At what biaxial strain in the (0001) plane does ZnSnN2 (R3m) reach a strain normal to the plane of 1.300 %, within 0.100 %? I addressed this with a series of LDA calculations in CP2K 2026.2. Calculations can be carried out only at the following settings: -2, -1, +1 and +2 %.

I began at +2 % and obtained −1.131 %. The value obtained so far was too low. Since a crystal that is stretched in a plane usually gets thinner across it, I chose −1 % as the next setting, which gave 0.619 %. A straight line through the last two runs reaches the target at about −2.2 %. The nearest available setting is −2 %, which gave 1.241 %. The result agrees with the target within the tolerance, and the search was complete after three runs.